At which strain along [001] under uniaxial stress does the uniaxial stress of ScNbO4 (P2/c) come to −2.311 GPa, within 0.400 GPa? This is determined by calculations with PBEsol in the unnamed code. Only -2, -1, +1 and +2 % are available as settings for the runs.

A first run at +1 % gives a value of 2.039 GPa. The result so far is too high, and more stretching needs more tensile stress. On that basis the search continues with −1 %, which returns −2.036 GPa. The search ends here, since the result is close enough to the target. Total: two runs.